### Crystals of space group R-3m: screening by maximum zone-centre phonon frequency without LO shift

This entry searches 10 crystals of space group R-3m for a maximum zone-centre phonon frequency without LO shift of 119 cm⁻¹, allowing a deviation of 20 cm⁻¹. Each candidate is calculated separately with PBEsol in the unnamed code.

For each of the candidates, the bulk modulus is already known from previous calculations and is shown below.

| candidate | bulk modulus (GPa) |
|---|---|
| LuZrN2 | 229.48 |
| YScIn2N4 | 183.10 |
| MgSn2Sb2 | 46.84 |
| MgSn2As2 | 54.17 |
| WB3 | 300.46 |
| Ta2BP | 221.63 |
| MgSn2P2 | 58.69 |
| InAuSn | 75.11 |
| HfZn3Ga3 | 88.61 |
| ZrNiSi4 | 141.44 |

For crystals of space group R-3m, previous results indicate that the maximum zone-centre phonon frequency without LO shift is mostly higher where the bulk modulus is higher. The choice of the next candidate is based on this trend.

The first candidate is LuZrN2, for which the maximum zone-centre phonon frequency without LO shift comes out as 566 cm⁻¹. Being too high, this result points to a crystal with a lower bulk modulus. The choice falls on InAuSn (75.11 GPa), which yields 129 cm⁻¹. Its value lies within the tolerance, and this crystal is accordingly the one that was sought. The search required two runs.